A minimum direct gap target and a screen of crystals of space group Cm

Here the task is to pick, out of 15 crystals of space group Cm, one whose minimum direct gap is 1.1 eV, within 0.1 eV. Each candidate is run separately with PBEsol in SIESTA.

The table below lists the volume per atom of each candidate, as known from earlier calculations.

| candidate | volume per atom (Å³) |
|---|---|
| Sc2AsN | 18.91 |
| MgZnSn2O6 | 12.13 |
| Ga2AsN | 16.46 |
| SiGe3Sn2N8 | 11.04 |
| Nb2SnPb3O9 | 14.61 |
| Cd4Te2SeS | 30.33 |
| ScAl3O6 | 9.67 |
| Al2SiGeO7 | 10.58 |
| Sc2Ge2Te4Se | 26.91 |
| ScGa3O6 | 10.66 |
| AlGaO3 | 10.07 |
| Al4BiSb3 | 30.29 |
| LuScTa2Se8 | 26.37 |
| ScIn3O6 | 12.95 |
| Si3Ge3Sn2 | 24.87 |

Earlier results for crystals of space group Cm show that those with a larger volume per atom mostly have a smaller minimum direct gap, which helps guide the choice.

First up is Si3Ge3Sn2, which gives 0.2 eV. Too low. Moving to a smaller volume per atom, the next candidate is Sc2AsN at 18.91 Å³, giving 1.1 eV. It falls within the tolerance, so the crystal has been found.